This search looks through 16 point defects in crystals that contain selenium for a change in volume per atom of −1.11 %, within 0.20 %. I ran MACE-MPA-0 calculations in MACE for one candidate after another.

For each candidate, the distance to the site's neighbours from earlier calculations is as follows.

```
candidate    crystal structure                                                            defect  mean distance to neighbours (Å)
Ti6SeS5                  P-6m2                                                            20% Te                            2.772
Zn2SeS                    P3m1                                                          8.33% Sb                            2.565
Ti3Te2Se2                   Pm                                                          12.5% Br                            2.758
Mg6Te5Se                  P3m1                                                            20% Bi                            2.933
HfSiSe                  P4/nmm  C-doped, −1% biaxial strain in the (001) plane, cell of 48 atoms                            2.350
Zn6SeS5                   P3m1                                        Br-doped, cell of 48 atoms                            2.658
GaCd2CuSe4               I-42m                                        Pb-doped, cell of 32 atoms                            2.854
Zn2TeSe                  P-4m2                                         I-doped, cell of 32 atoms                            2.880
SnPbSeS                    R3m                                                             25% N                            2.847
Ti3Se4                  P6_3/m                                        Br-doped, cell of 28 atoms                            2.702
VCu3Se4                  P-43m                                                          6.25% As                            2.391
Cd4Te2SeS                  R3m                                        Sb-doped, cell of 32 atoms                            2.791
AlAgSe2                  I-42d                                        Sn-doped, cell of 32 atoms                            2.716
ZnHgTeSe                  Pmm2                                                             25% I                            3.010
Zn3Cd3Se2S4               P3m1                                        Al-doped, cell of 36 atoms                            2.391
Cd2Pb2Se3S                  Pm                                                            25% Ga                            2.869
```

Earlier results for point defects in crystals that contain selenium show that those with a larger distance to the site's neighbours mostly have a larger change in volume per atom. I use this to guide the choice.

I began with ZnHgTeSe with 25% I, whose change in volume per atom I calculated as 3.39 %. To bring the value down, I picked Zn2SeS with 8.33% Sb, with a smaller distance to the site's neighbours (2.565 Å), and got 0.91 %. Since the value exceeds the target, I took C-doped HfSiSe, whose distance to the site's neighbours is smaller at 2.350 Å. The result was −1.18 %. This crystal is the one I was looking for.